Calculations with PBE in the unnamed plane-wave code were made for one candidate after another, to find among 12 films that contain germanium one with a work function of 4.31 eV within 0.02 eV.

Before the search, the mean nearest-neighbour distance of each candidate was known from earlier calculations. The values were these.

| candidate | crystal structure | film | mean nearest-neighbour distance (Å) |
|---|---|---|---|
| NiPd2IrGe2(010) | P2_1/m | 3.8 Å | 2.459 |
| Co3PdIr3Si3Ge2(100) | – | 14 Å, Pd at the surface | 2.370 |
| NbMnGe2Sn2(100) | – | 8 Å, Sn at the surface | 2.678 |
| WSiGe(010) | Pmmn | 8.1 Å | 2.609 |
| Pd2SiGe(010) | Pmc2_1 | 12.5 Å | 2.462 |
| Na2Au2GePb(010) | Cm | 4.6 Å | 2.715 |
| Si3Ge2Sn2C3(11-20) | R3m | 5.4 Å | 1.993 |
| Ta2NbGe6(001) | C222 | 20.4 Å | 2.640 |
| Cu2GeSe3(100) | Imm2 | 10.1 Å | 2.386 |
| Ge3C(11-20) | P-6m2 | 5.5 Å | 2.123 |
| TiNbGe4(010) | Amm2 | 9.3 Å | 2.615 |
| WMoSi2Ge2(010) | Cm | 8.2 Å | 2.594 |

Earlier results for films that contain germanium had shown that those with a larger mean nearest-neighbour distance mostly had a smaller work function. This guided the choice of candidates.

The search started with Cu2GeSe3(100), for which the result was 4.96 eV. A result that high called for a larger mean nearest-neighbour distance. The next candidate, Na2Au2GePb(010), with a mean nearest-neighbour distance of 2.715 Å, gave 3.42 eV. From the last two results, a straight line gave a mean nearest-neighbour distance of roughly 2.525 Å for the target. Pd2SiGe(010), with 2.462 Å, was nearest among those left and gave 4.31 eV. With this result, the crystal that had been sought was found after three runs.